With vdW-DF in SIESTA, the formation energy of 13 crystals that contain aluminium is calculated in turn to find one within 0.100 eV/atom of -0.734 eV/atom. Known values of mean nearest-neighbour distance from earlier calculations:

```
candidate   structure  mean nearest-neighbour distance (Å)
LaAlO3         I4/mcm                               2.0680
MgAl2O4          Imma                               1.8758
ScAl2InO6        Imm2                               1.9625
AlCu             R-3m                               2.6649
ScAl3O6            R3                               1.9124
NbAl3Ni2       P4/mmm                               2.5921
Al2AsP         Pmc2_1                               2.4375
TiNbAl2Ru4     P4/mmm                               2.6860
Al3InO6            R3                               1.9271
AlBN2            P3m1                               1.6636
Al3GaO6            R3                               1.9004
AlInO3           Imma                               1.9801
Al2PN            P3m1                               2.0600
```

In earlier results for crystals that contain aluminium, mean nearest-neighbour distance and formation energy mostly rise together, a larger mean nearest-neighbour distance coming with a higher formation energy. The next candidate is chosen accordingly.

First comes LaAlO3, which gives -3.537 eV/atom.

Too low. Moving to a larger mean nearest-neighbour distance, the next candidate is TiNbAl2Ru4 (2.6860 Å), which yields -0.727 eV/atom.

This crystal is the one looked for, found after two runs.